For FeRuTe2Se2 (P2/m), which biaxial strain in the (100) plane gives a density of 7.77 g/cm³ within 0.01 g/cm³? Calculations with PET-OMat-S in UPET decide. Given: calculations can be carried out at 0, +0.5, +1 and +1.5 % and at no intermediate or further setting.

First run, at 0 %: 7.86 g/cm³. It is known that stretching a crystal usually lowers its density. With the value too high, the search moves to +0.5 %, which gives 7.82 g/cm³. The last two runs, joined by a straight line, put the target near +1.13 %. Run at +1 %, the closest available: 7.77 g/cm³. The result lies within the tolerance around the target 7.77 g/cm³. The search stops after three runs.